The question is at which biaxial strain in the (0001) plane the strain normal to the plane of CoNiMo2P2 (P-62m) reaches −0.90 %, within 0.09 %. I answered it with calculations using PBE in VASP. As for the grid, it covers -1, -0.5, +0.5 and +1 % and nothing in between, since no other settings could be run.

Starting at +0.5 %, the result is −0.46 %. The value so far is too high. Since a crystal that is stretched in a plane usually gets thinner across it, the next setting to try is +1 %, which gave −0.94 %. Close enough: the result is within tolerance, and two runs were needed in total. To hit −0.90 % exactly, interpolation between runs suggests about +0.958 %.